Among 10 crystals of three elements, I searched for a maximum zone-centre phonon frequency without LO shift of 631.7 cm⁻¹ within 30.0 cm⁻¹, running PET-MAD-S 1.6 in UPET for one candidate at a time.

Each candidate already has a calculated mean nearest-neighbour distance from earlier work. These are the values:

| candidate | structure | mean nearest-neighbour distance (Å) |
|---|---|---|
| LiSbTe2 | R-3m | 3.03 |
| MgGeN2 | P3m1 | 1.87 |
| InPS2 | P-6m2 | 2.52 |
| Ba4ClF7 | Pm | 2.62 |
| Nb2WMo | Cmm2 | 2.74 |
| HfZnF6 | R-3 | 2.01 |
| Al6PN5 | P3m1 | 1.92 |
| Nb2CN | R-3m | 2.21 |
| TaCu2W | Heusler | 2.64 |
| Si2Ge3C5 | Cm | 1.82 |

The choice is guided by earlier results for crystals of three elements, where a larger mean nearest-neighbour distance mostly came with a lower maximum zone-centre phonon frequency without LO shift.

I started with Al6PN5. Result: 828.5 cm⁻¹.

The result is too high. Nb2CN, whose mean nearest-neighbour distance is 2.21 Å and so larger, gives 613.9 cm⁻¹.

This crystal meets the target within the tolerance. Total: two runs.